### Finding the strain along [11-20] under uniaxial stress that gives Zn4SeS3 (P3m1) a target uniaxial stress

We determine, through calculations with Stillinger-Weber in LAMMPS, the strain along [11-20] under uniaxial stress at which the uniaxial stress of Zn4SeS3 (P3m1) equals -0.85 GPa within 0.20 GPa. Only the settings -2, -1, +1 and +2 % were available for the calculations, and any answer must be drawn from them.

At -2 %, the initial run gives -1.63 GPa. The value so far was too low. Because more stretching needs more tensile stress, the next run used +1 %, which gave 0.80 GPa. From the last two runs, a linear estimate puts the target at roughly -1.0 %. At -1 %, the closest setting available, the result is -0.77 GPa. That is close enough to the target of -0.85 GPa, and the search is complete after three runs.